The aim of this part is to find the biaxial strain in the (0001) plane at which the Fermi velocity of PtSe2 (CdI2 type) reaches 4.804 ×10⁵ m/s, to within 0.006 ×10⁵ m/s, using r2SCAN calculations in VASP 6.6.1. For the structures, I used geometries that had been relaxed earlier with PBE+D3(BJ). Only the settings 0, +0.5, +1 and +1.5 % were available for the runs.

I started with a run at 0 %, which gives 4.689 ×10⁵ m/s. A value below the target was obtained in the first run, which used a setting at one end of the range. The search is therefore continued on the one remaining side, with +1 %. The result is 4.775 ×10⁵ m/s. From a linear estimate based on the last two runs, the target should be reached at about +1.34 %. Running at the nearest available setting, +1.5 %, gives 4.802 ×10⁵ m/s. Since this result lies within the tolerance, the search was complete after three runs.